At which strain along [010] under uniaxial stress does the volume per atom of ZrTaVSi6 (P2) reach 14.45 Å³, within 0.01 Å³? I answer this with r2SCAN calculations in VASP. Keep in mind that the calculations cover just -0.75, 0, +0.75 and +1.5 %. Values in between were not computed.

I begin with 0 %, which yields 14.52 Å³. The current result is too high. I use the fact that stretching a crystal usually gives it more volume to choose the side, and run −0.75 %. The result is 14.45 Å³. This is within the tolerance of the target, so I stop here after two runs.